The search looks among 10 sulfur-doped crystals for one with a substitution energy of 0.441 eV, within 0.100 eV. Candidates are calculated one by one with r2SCAN in the unnamed plane-wave code.

The table lists the change in volume per atom of each candidate from earlier calculations.

| candidate | crystal structure | defect | change in volume (%) |
|---|---|---|---|
| BaZnSnSb2 | Cmc2_1 | S-doped, cell of 30 atoms | −0.79 |
| GaCuO2 | Pna2_1 | S-doped, cell of 32 atoms | 3.43 |
| Al7As5P2 | R3m | S-doped, cell of 42 atoms | −0.70 |
| MgSiP2 | I-42d | S-doped, cell of 40 atoms | −0.41 |
| Hf5Te4 | I4/m | S-doped, cell of 27 atoms | −1.59 |
| Zr3CN | R3c | S-doped, cell of 30 atoms | 2.24 |
| AlN | wurtzite | S-doped, cell of 48 atoms | 3.26 |
| Si6GeC5 | Cm | S-doped, cell of 36 atoms | 3.65 |
| TiZn3AgP4 | P-43m | S-doped, cell of 36 atoms | 0.05 |
| Ti8C5 | R-3m | S-doped, cell of 26 atoms | 2.63 |

Among sulfur-doped crystals, a larger change in volume per atom has mostly gone with a higher substitution energy in earlier results. The search uses this to pick the next candidate.

1. The first candidate is S-doped AlN, with a substitution energy of 5.072 eV.
2. This is too high, so a crystal with a smaller change in volume per atom is next: S-doped Hf5Te4, at −1.59 %. It gives −0.959 eV.
3. A linear estimate from the last two results gives a change in volume per atom of about −0.46 %. Of the remaining candidates, S-doped MgSiP2 (−0.41 %) is closest. It yields 0.378 eV.

This crystal meets the target of 0.441 eV, so the search stops here.